## The share of Si replaced by Sn at which SiGe (zinc blende) reaches the target mean nearest-neighbour distance

The aim is to find the share of Si replaced by Sn at which SiGe (zinc blende) has a mean nearest-neighbour distance of 2.4712 Å, to within 0.0100 Å. Each run uses LDA in VASP 6.6.1. Runs can be performed at 0, 25, 50, 75 and 100 % and at no other settings.

The first run, at 0 %, gives 2.3933 Å.
A value too low at the extreme setting leaves settings on one side only. Of these, 25 % comes next. Its result is 2.4349 Å.
A linear estimate from the last two results puts the target near 47 %. The closest setting available, 50 %, gives 2.4729 Å.
The target was 2.4712 Å. This result is within the tolerance, so no further run is needed.